Determining the biaxial strain in the (0001) plane needed for a given in-plane stress of Al5As4P (R3m)

The task is to find the biaxial strain in the (0001) plane at which Al5As4P (R3m) has an in-plane stress of 0.86 GPa, allowing a deviation of 0.20 GPa. To do so, we perform calculations with revTPSS in VASP. The available settings are limited to -1, -0.5, +0.5 and +1 %, and the answer must be sought among these.

To begin with, we try −0.5 %, and the result is −0.84 GPa. Our result is too low, and we use what is known to decide the next step. As more stretching needs more tensile stress, the appropriate setting is +0.5 %. With it we obtain 0.82 GPa. The value agrees with the target of 0.86 GPa within the tolerance, which concludes the search after two runs.